### Finding the strain along [100] under uniaxial stress that gives ScNbNi2 (Pm) a set volume per atom

The task was to find the strain along [100] under uniaxial stress that brought the volume per atom of ScNbNi2 (Pm) to 14.606 Å³, within 0.010 Å³. Calculations were done with PBEsol in VASP. Only the settings -2.4, -1.2, 0, +1.2 and +2.4 % were accessible to the calculations.

Starting at 0 %, we obtained 14.738 Å³. Because stretching a crystal usually gives it more volume, and the value so far was too high, we moved to -1.2 %. It gave 14.675 Å³. A straight line through the last two runs reached the target at about -2.5 %. The nearest available setting was -2.4 %, which gave 14.611 Å³. It was within the tolerance, so the search stopped there.